The question is which of 11 films with (11-20) faces has a surface energy of 1.6 J/m², within 0.1 J/m². We calculate the surface energy one candidate at a time with PBEsol in VASP 6.6.1.

Here is the mean nearest-neighbour distance of each candidate, taken from earlier calculations:

```
candidate          crystal structure   film  mean nearest-neighbour distance (Å)
Zn2TeS(11-20)                    R3m  4.0 Å                                2.329
ZrHfCN(11-20)                    R3m  6.5 Å                                2.131
Si7C(11-20)                      R3m  7.3 Å                                2.163
Mg2ZnNiSn2(11-20)                R3m  8.7 Å                                2.579
Pb5TeSe4(11-20)                 R-3m  6.5 Å                                2.895
GaAlP2(11-20)                    R3m  5.8 Å                                2.337
SrZrPI(11-20)                    R3m  4.0 Å                                2.708
MoN(11-20)                   WC type  8.5 Å                                2.107
VN(11-20)                   wurtzite  4.5 Å                                1.842
HgZnTe2(11-20)                   R3m  8.9 Å                                2.645
Ge2TeSe(11-20)                   R3m  6.1 Å                                2.565
```

For films with (11-20) faces, earlier results point to a trend: as the mean nearest-neighbour distance goes up, the surface energy mostly goes down. So a larger mean nearest-neighbour distance suggests a lower surface energy, and we pick accordingly.

For the first candidate, HgZnTe2(11-20), the surface energy is 0.2 J/m².

Since the value is too low, we try Si7C(11-20), which has a smaller mean nearest-neighbour distance of 2.163 Å. Result: 1.1 J/m².

A straight line through the last two results puts the target at a mean nearest-neighbour distance of about 1.895 Å. Of the crystals left, VN(11-20) comes nearest, at 1.842 Å, and it gives 1.6 J/m².

This is the crystal we were looking for, so the search stops after three runs.